For SiGe2Sn (R3m), I'm looking for the biaxial strain in the (10-10) plane that gives a strain normal to the plane of −0.67 % ± 0.06 %, using PBEsol in VASP. For this check, the available settings are -1, -0.5, +0.5 and +1 %, so the answer has to come from one of those.

Starting at +0.5 % gives −0.32 %. A crystal that is stretched in a plane usually gets thinner across it. Given that the value is too high, +1 % is the sensible next setting, and it gives −0.63 %. Close enough to the target of −0.67 %. Done after two runs.